### Screening crystals of two elements for a target maximum zone-centre phonon frequency without LO shift

The question here is which of 10 crystals of two elements has a maximum zone-centre phonon frequency without LO shift of 447.2 cm⁻¹, within 20.0 cm⁻¹, where the maximum zone-centre phonon frequency without LO shift is calculated with PBE+D3(BJ) in CP2K one candidate at a time. Each candidate's mean atomic mass is known in advance, as shown in the following table.

```
candidate    structure  mean atomic mass (u)
CaPb3       Cu3Au type                165.42
HgTe       zinc blende                164.09
Sn2P          I4_1/amd                 89.46
LaB2            I4/mmm                 53.51
InP        zinc blende                 72.90
SiS2          P4_2/nmc                 30.74
GeS2          P4_2/nmc                 45.58
Ag2Se           I4/mmm                 98.24
CdO           P4_2/mnm                 64.20
Sn2N          I4_1/amd                 83.81
```

To pick candidates, we rely on what earlier results for crystals of two elements show: those with a higher mean atomic mass mostly have a lower maximum zone-centre phonon frequency without LO shift. The first candidate is CaPb3, and its maximum zone-centre phonon frequency without LO shift comes out as 155.3 cm⁻¹. Below target. A candidate with a lower mean atomic mass is taken: Ag2Se, mean atomic mass = 98.24 u, giving 88.2 cm⁻¹. For Ag2Se the result went away from the target despite its mean atomic mass, a reminder that the rule of thumb is only rough. The search continues. Because the result is too low, we choose GeS2 next, whose mean atomic mass of 45.58 u is lower. Its value is 452.0 cm⁻¹. Since the result agrees with the target value, 447.2 cm⁻¹, within the tolerance, this is the crystal we wanted.